At which share of Pt replaced by Ni does the transverse speed of sound of TiPtGe (half-Heusler) reach 3.0 km/s, within 0.1 km/s? This is determined by calculations with PBEsol in VASP. No settings other than 0, 25, 50, 75 and 100 % were considered in the calculations.

The first run, at 100 %, gives 3.7 km/s.

A value that was too high was obtained in the first run, which used one of the two extreme settings. The remaining candidates all lay on one side, and 50 % was taken next. The result was 3.0 km/s.

The deviation from the target is within the tolerance. The search was therefore closed.